The aim is the biaxial strain in the (001) plane that brings the maximum atomic spin moment of VCrS4 (P2/m) to 1.31 μB, within 0.03 μB. Calculations with PBE+D3(BJ) in VASP answer this. Computations were restricted to -4.5, -3, -1.5 and 0 %.

The calculation at 0 % comes first and gives 1.84 μB. The value from the first run, made at an extreme setting, exceeds the target. The search therefore moves to the settings on one side, starting with -3 %, which gives 1.52 μB.

A linear estimate from the last two runs puts the target at about -5.0 %. The nearest setting available is -4.5 %, which gives 1.29 μB. This is within tolerance of the target, and the search ends.

For reference, the complete sequence of runs is tabulated below.

```
strain (%)  max. spin moment of an atom (μB)
0                                       1.84
-3                                      1.52
-4.5                                    1.29
```